Using r2SCAN in the unnamed plane-wave code, we calculate the mean nearest-neighbour distance of 10 crystals that contain zirconium one after the other until one reaches 2.640 Å within 0.040 Å.

The table below gives the known mean atomic mass of each candidate.

```
candidate,mean atomic mass (u)
Zr2SiC (Pmmn),56
ZrTi2N2O (I4mm),38
ZrHfSi2O8 (C222),38
Zr3HfCN3 (Amm2),63
ZrPb2 (Cmcm),169
ZrTiGe2 (R-3m),71
ZrSnPb2O6 (Amm2),72
ZrTaGe2 (R-3m),104
ZrAg (P4/mmm),100
Zr3GeO8 (I-42m),40
```

Earlier results for crystals that contain zirconium show that those with a higher mean atomic mass mostly have a larger mean nearest-neighbour distance. This guides the choice of candidates. We take ZrPb2 first and obtain a mean nearest-neighbour distance of 3.096 Å. The value lies above the target. We therefore choose ZrTaGe2, with a lower mean atomic mass of 104 u, and obtain 2.650 Å. The result meets the target of 2.640 Å, so this crystal is the one sought.